This section looks for a maximum zone-centre phonon frequency without LO shift of 346 cm⁻¹, to within 30 cm⁻¹, among 13 crystals of three elements. The maximum zone-centre phonon frequency without LO shift of each candidate is computed separately with PBE in the unnamed code. Values of the volume per atom for all candidates were available from earlier calculations and are collected below.

| candidate | volume per atom (Å³) |
|---|---|
| ZnSnO3 (R3c) | 11.70 |
| AsPO5 (Cc) | 15.23 |
| ZnCuO2 (P-4m2) | 12.04 |
| Zr2GeO6 (C2) | 21.73 |
| Zr3Ge3N8 (R3) | 13.78 |
| GaIn3P4 (Cm) | 25.00 |
| VWN2 (P6_3/mmc) | 9.42 |
| K2GeAs2 (Ibam) | 31.93 |
| AlFe2Co (P4/mmm) | 11.93 |
| Al2BN3 (P3m1) | 9.14 |
| Nb2MnFe (P4/mmm) | 14.40 |
| BaEuSi4 (P-3m1) | 23.12 |
| In5Sb4As (Imm2) | 35.06 |

Among crystals of three elements, a larger volume per atom has mostly gone with a lower maximum zone-centre phonon frequency without LO shift in earlier results, and the search uses this as a guide. We start with Zr2GeO6, which gives 913 cm⁻¹. The value is too high, so we turn to In5Sb4As, whose volume per atom is larger at 35.06 Å³. Its result is 194 cm⁻¹. A linear estimate from the last two results places the target near a volume per atom of 32.24 Å³. The closest remaining candidate is K2GeAs2, at 31.93 Å³, with 256 cm⁻¹. From a straight line through the two latest results, the target corresponds to a volume per atom of roughly 27.39 Å³. Among the remaining crystals, GaIn3P4 (25.00 Å³) is closest. Its result is 327 cm⁻¹. The crystal matches the target value 346 cm⁻¹ within the tolerance, which ends the search.